## Picking a crystal by elastic constant C13 among crystals that contain cerium

In this exercise, the elastic constant C13 of 15 crystals that contain cerium is calculated one at a time with SevenNet-l3i5 in SevenNet until one comes within 4 GPa of 166 GPa. The table below lists the mean nearest-neighbour distance of every candidate, taken from earlier calculations.

| candidate | mean nearest-neighbour distance (Å) |
|---|---|
| CeNi2SiGe (I4mm) | 2.49 |
| Ce3ZrO8 (P4/mmm) | 2.32 |
| Ce2TiAlO6 (P4/mmm) | 2.07 |
| KCeRu2O6 (P4/mmm) | 2.12 |
| Ce2LuYO6 (P3m1) | 2.30 |
| BaCeO2F2 (R3m) | 2.36 |
| Ce2LuScO6 (P3m1) | 2.23 |
| LaCeTa2SeS (P4mm) | 2.83 |
| LaCeTa2Te2 (P4mm) | 3.04 |
| Ce2TiO6 (P-3m1) | 2.18 |
| CeSnO4 (I4_1/amd) | 2.02 |
| LaCeTa2S2 (P4mm) | 2.78 |
| CeGa2Ir2 (I4/mmm) | 2.64 |
| CeAl2Ir2 (I4/mmm) | 2.63 |
| Ce2SnO6 (P-3m1) | 2.28 |

Among crystals that contain cerium, earlier results show that a larger mean nearest-neighbour distance mostly goes with a lower elastic constant C13. We use this to choose the next candidate. Starting with CeGa2Ir2, the result is 102 GPa. That is too low, so the next candidate should have a smaller mean nearest-neighbour distance: KCeRu2O6, with 2.12 Å. It gives 164 GPa. Here the search ends, since this is the crystal we wanted.